**Screening films that contain chlorine for a target surface energy**

Using UPET with PET-OMat-S+D3(BJ), the workflow calculates the surface energy of 13 films that contain chlorine one by one until it finds a value of 0.41 J/m², within 0.01 J/m². Earlier calculations already provide the mean nearest-neighbour distance for every candidate, and these values are collected in the following table.

```
candidate       crystal structure    film  mean nearest-neighbour distance (Å)
Hg2P3Cl(001)                 C2/c   3.7 Å                                 2.37
KCl(110)                rock salt   8.8 Å                                 3.06
BaCl2(010)                   Pnma   9.3 Å                                 3.05
TiBrCl(100)                P4/nmm   6.9 Å                                 2.61
CsTlICl(110)                 P4mm   3.4 Å                                 3.16
CuCl(110)             zinc blende  11.2 Å                                 2.25
Rb2ICl(110)                P4/mmm  11.7 Å                                 3.47
RbKCl2(11-20)                R-3m   9.0 Å                                 3.11
CsCl(110)               rock salt  12.5 Å                                 3.42
K3Na2Cl5(100)                Immm   6.2 Å                                 2.88
LiAg3Cl4(100)                C2/m  12.8 Å                                 2.57
LaCl3(0001)                P6_3/m   8.7 Å                                 2.80
K5BrCl4(11-20)               R-3m   4.6 Å                                 3.02
```

Earlier results for films that contain chlorine indicate that a larger mean nearest-neighbour distance mostly goes with a lower surface energy, and the workflow uses this to choose among the candidates.

The first candidate is RbKCl2(11-20), whose surface energy comes out as 0.33 J/m².

With the last result too low, K3Na2Cl5(100) is chosen next for its smaller mean nearest-neighbour distance of 2.88 Å. Its calculation gives 0.41 J/m².

With this value the crystal meets the requirement, and no further candidates need to be calculated.